Finding the biaxial strain in the (0001) plane at which TiS2 (CdI2 type) has the mean nearest-neighbour distance we want

Which biaxial strain in the (0001) plane brings the mean nearest-neighbour distance of TiS2 (CdI2 type) to 2.3746 Å? We accept anything within 0.0020 Å. To find out, we run LDA in SIESTA. There are runs at -3, -1.5, 0, +1.5 and +3 %. Those are the only settings we can use.

The first run is at 0 %. It gives 2.3934 Å. Right now we are too high. From physics, stretching a crystal usually moves its atoms apart. So the next run should use -3 %. That run gives 2.3732 Å. This meets the target 2.3746 Å within the tolerance. No more runs are needed. If we interpolate between the runs, we get about -2.79 % for exactly 2.3746 Å.